Finding the share of O replaced by S at which BeO (P4_2/mnm) reaches a target reflectance at 589 nm

To find the share of O replaced by S that brings the reflectance at 589 nm of BeO (P4_2/mnm) to 9.68 % (tolerance 0.50 %), we ran a series of r2SCAN calculations in VASP. Only the settings 0, 25, 87.5 and 100 % are accessible in the present set of runs.

Starting from 100 %, we obtain 15.70 %.

25 % was tried next, because the first run, made at the end of the range of settings, gave a value that was too high and left candidates on one side only. It gave 9.92 %. No further settings were tried, as this value falls within the tolerance. The search thus required two runs.